The aim is to find, among 14 crystals that contain nitrogen, a crystal whose volume per atom is 8.4 Å³ within 0.3 Å³. We calculate one candidate after another, using PBE+D3 in CP2K.

For every candidate we already know the mean atomic mass, given in the following table.

| candidate | structure | mean atomic mass (u) |
|---|---|---|
| Ga2InN3 | Imm2 | 49.4 |
| Ca2HN | P-3m1 | 23.8 |
| ZnSnN2 | P-4m2 | 53.0 |
| Li7Au2N3 | R-3m | 40.4 |
| Si3N4 | Fd-3m | 20.0 |
| LuN | rock salt | 94.5 |
| Ga2AsN | P3m1 | 57.1 |
| Al6GaN7 | R3m | 23.5 |
| CaN2 | I4/mmm | 22.7 |
| AlGa5PN5 | P3m1 | 39.7 |
| Ga2AsN | R3m | 57.1 |
| LaCuNCl | R3m | 63.0 |
| Al2GaN3 | P3m1 | 27.6 |
| ZnGeN2 | P-6m2 | 41.5 |

Previous results for crystals that contain nitrogen point to a simple trend, in which those with a higher mean atomic mass mostly also have a larger volume per atom. The choice of candidates follows this trend. Starting with ZnGeN2, we get 13.5 Å³. That is too high, so next comes a crystal with a lower mean atomic mass: Si3N4, whose mean atomic mass is 20.0 u. It gives 8.4 Å³. The value agrees with the target within the tolerance, and the search is complete after two runs.